The task is to find, among 8 crystals that contain bismuth, a crystal whose elastic constant C12 is 52.05 GPa, with a tolerance of 1.00 GPa. Each candidate is calculated in turn using PET-MAD-S 1.6 in UPET.

Each candidate's formation energy, known from earlier work of this kind, is given in the table that follows.

```
candidate,formation energy (eV/atom)
PtBi2 (I4/mmm),-0.0620
NaBiSeS (R3m),-0.8802
SrMg2Bi2 (P-3m1),-0.7701
Rb2AgBiCl6 (P4/mmm),-1.4903
AuPdSnBi (P3m1),-0.2190
LiTl2Bi (Heusler),-0.0874
GaInBiAs (R3m),-0.2085
CaMgBiF (P4/nmm),-1.9450
```

Among crystals that contain bismuth, a higher formation energy has mostly gone together with a higher elastic constant C12 in earlier results, and this is used to choose among the candidates. Starting with NaBiSeS, we obtain an elastic constant C12 of 23.87 GPa. As the result lies below the target, the next choice is PtBi2, with a higher formation energy of -0.0620 eV/atom. It gives 51.81 GPa. This is the crystal that was sought, so the search stops after two runs.